Problem: at which strain along [0001] under uniaxial stress does the transverse strain of Sc2AlGaS6 (R3) reach -0.594 %, to within 0.060 %? This is answered by calculations with PET-OMAD-S+D3(BJ) in UPET. Calculations can only be run at the following settings: -2, -1, +1 and +2 %.

Starting at +1 %, the calculation gives -0.319 %.

The current result is too high. Given that a crystal that is stretched in one direction usually shrinks across it, +2 % is the sensible next choice, and it yields -0.615 %.

This falls within the tolerance, which ends the search.